### Search over pressure for a target density of TeO2 (P2_12_12_1)

Task: find the pressure at which TeO2 (P2_12_12_1) has a density of 6.32 g/cm³ ± 0.06 g/cm³, using PBEsol in the unnamed plane-wave code. Runs can be done only at 0, 0.9, 2.1 and 30 GPa.

Starting point: 0 GPa, giving 6.07 g/cm³. The value so far is too low. Since pressure raises the density, the next setting is 2.1 GPa, which gives 6.33 g/cm³. The result is close enough to 6.32 g/cm³, and the search ends here.